Matching a target effective electron mass within a set of crystals that contain potassium

For 11 crystals that contain potassium, the effective electron mass is computed candidate by candidate with PBE in VASP until one reaches 0.17 mₑ within 0.03 mₑ.

The band gap of the candidates, known from previous calculations, is listed below.

| candidate | band gap (eV) |
|---|---|
| K2La2ZrSn3O12 (I4mm) | 2.495 |
| KNaSb2O6 (R3) | 2.585 |
| K5SrCaP3 (I-4m2) | 0.457 |
| KNaBi2O6 (R3) | 1.077 |
| KLi2AuO2 (I4mm) | 2.692 |
| K2SnBr6 (Fm-3m) | 1.215 |
| KLiTa2O6 (Amm2) | 2.479 |
| Rb2KScH6 (Fm-3m) | 2.950 |
| KScSn2O6 (Amm2) | 0.932 |
| K6BiSbS8 (Cm) | 1.252 |
| Rb3KSe2Br12 (P-4m2) | 1.736 |

Earlier results for crystals that contain potassium show that a larger band gap mostly accompanies a larger effective electron mass. This trend guides the choice of candidates. The search starts with Rb2KScH6: 0.82 mₑ. Since the result is too high, the next candidate has a smaller band gap. KNaBi2O6, with 1.077 eV, gives 0.42 mₑ. The next candidate, K5SrCaP3, has a smaller band gap of 0.457 eV, chosen because the last result was too high. Its result is 0.19 mₑ. K5SrCaP3 meets the target with 0.19 mₑ (target 0.17 mₑ), after three runs.